Calculations with PBEsol in Quantum ESPRESSO are used to find the biaxial strain in the (001) plane at which the mean nearest-neighbour distance of AlGaAsP (Pmm2) equals 2.4025 Å to within 0.0006 Å. Within this work, runs are possible at -0.5, 0, +0.5 and +1 % and at no other settings.

A first run is made at -0.5 % and gives 2.3945 Å.

It is known that stretching a crystal usually moves its atoms apart. With the present value too low, the next run therefore uses +0.5 %, which yields 2.4028 Å.

Here the tolerance is met, and the search stops after two runs in total.

An interpolation between the runs puts exactly 2.4025 Å at about +0.464 %.